# Screening crystals of two elements by volume per atom

Question: which of 10 crystals of two elements has a volume per atom of 13.5 Å³, within 0.7 Å³? The volume per atom is calculated one candidate at a time with PBEsol in VASP. Known mean atomic mass of each candidate:

```
candidate    structure  mean atomic mass (u)
TiB2          fluorite                  23.2
CaSb2           P2_1/m                  94.5
SiO2            P3_121                  20.0
Fe3Si            Fm-3m                  48.9
Ge31Sn           I-43m                  74.1
GaN            WC type                  41.9
WS2             P2_1/m                  82.7
SrTe         rock salt                 107.6
RuTe       zinc blende                 114.3
TiB           P6_3/mmc                  29.3
```

The choice of candidates follows a trend seen earlier for crystals of two elements. Those with a higher mean atomic mass mostly have a larger volume per atom. The search starts at RuTe, which gives a volume per atom of 24.6 Å³. To bring the value down, Ge31Sn is chosen for its lower mean atomic mass (74.1 u). Result: 23.2 Å³. Too high. TiB, whose mean atomic mass is 29.3 u, is lower in mean atomic mass and gives 14.0 Å³. The result is close enough to 13.5 Å³, and the search ends with this crystal.